## Dependence of the density of YAs (rock salt) on pressure

The aim is to find the pressure for which YAs (rock salt) has a density of 5.82 g/cm³, to within 0.01 g/cm³. Calculations with PET-OMAD-S, carried out in UPET 0.3.1, serve this purpose. Calculations can be performed only at the following settings: 0, 1.5, 3 and 4.5 GPa.

The first run, at 0 GPa, gives 5.73 g/cm³. The result so far is too low. The relation that pressure raises the density determines the side on which the search continues, and the calculation at 3 GPa yields 5.93 g/cm³. A straight line fitted to the last two values meets the target at approximately 1.4 GPa. The run at 1.5 GPa, the setting closest to this estimate, returns 5.82 g/cm³. With this result the target of 5.82 g/cm³ is met within the tolerance, and the search is complete.

For reference, the runs are tabulated below in the order of their execution.

```
pressure (GPa)  density (g/cm³)
0                          5.73
3                          5.93
1.5                        5.82
```